Search for the pressure that gives Y2HfTiO7 (Cm) the wanted lattice parameter a

Using MACE 0.3.16 with MACE-MPA-0, a series of runs for Y2HfTiO7 (Cm) was made to locate the pressure that gives a lattice parameter a of 25.52 Å to within 0.04 Å. Only the settings 0, 2.5, 5 and 10 GPa were accessible in the calculations.

The first run, at 0 GPa, gives 26.17 Å. It is known that pressure usually shortens the lattice parameters. With the current value too high, 5 GPa is chosen next and yields 25.45 Å. Somewhere between 0 GPa and 5 GPa the target must be reached, and a run at 2.5 GPa gives 25.64 Å. Between the adjacent settings 2.5 GPa and 5 GPa the results enclose 25.52 Å without either lying within the tolerance. A linear estimate between them gives about 4.1 GPa. The closest of the computed results is 25.45 Å, obtained for 5 GPa.